Search of crystals of three elements for a target band gap

This memo records a search among 14 crystals of three elements for a band gap of 3.13 eV within 0.20 eV, calculating one candidate at a time with G0W0@PBE in VASP 6.6.1. The geometries used here come from an earlier relaxation with PBEsol.

The candidates and their known mean atomic mass values are as follows.

| candidate | structure | mean atomic mass (u) |
|---|---|---|
| TiSnO4 | I-4m2 | 38 |
| Al3AsP2 | P3m1 | 36 |
| CdCO3 | R-3c | 34 |
| LiAsSe2 | Cm | 60 |
| YTaO4 | P-4m2 | 56 |
| CaPbS2 | P4/mmm | 78 |
| SnPbO3 | Amm2 | 75 |
| Mg4ZrN4 | P-43m | 27 |
| GaCuO2 | R-3m | 41 |
| NbInO4 | P-4m2 | 45 |
| Ba2PI | R-3m | 108 |
| MgSnN2 | I-42d | 43 |
| K2MgH4 | I4/mmm | 15 |
| Rb2SiF6 | Fm-3m | 35 |

Guide for crystals of three elements: a higher mean atomic mass mostly means a smaller band gap, according to earlier results.

The search starts with SnPbO3, which gives 2.54 eV. The last value is too low. Moving to a lower mean atomic mass, the next candidate is LiAsSe2, with 60 u. It gives 0.63 eV. Contrary to expectation, the result for LiAsSe2 moved away from the target. This shows that the mean atomic mass does not account for everything. The search continues from here. To raise the value, a crystal with a lower mean atomic mass is taken: TiSnO4, at 38 u. Its result is 4.09 eV. The last value is too high. Moving to a higher mean atomic mass, the next candidate is NbInO4, with 45 u. It gives 3.17 eV. This is the crystal sought, and the search ends.